### How the volume per atom of Ni3PtGe4 (Pmc2_1) responds to strain along [100] under uniaxial stress

The aim is to find the strain along [100] under uniaxial stress at which the volume per atom of Ni3PtGe4 (Pmc2_1) reaches 14.241 Å³, within 0.007 Å³. Calculations with WC in SIESTA answer this. Calculations could be carried out at 0, +1.5, +3 and +4.5 % and at no other settings.

The starting point is +3 %. It gives 14.199 Å³. The result so far is too low. It is known that stretching a crystal usually gives it more volume. The next run therefore uses +4.5 %. It gives 14.244 Å³. The tolerance is met, and the search stops after two runs.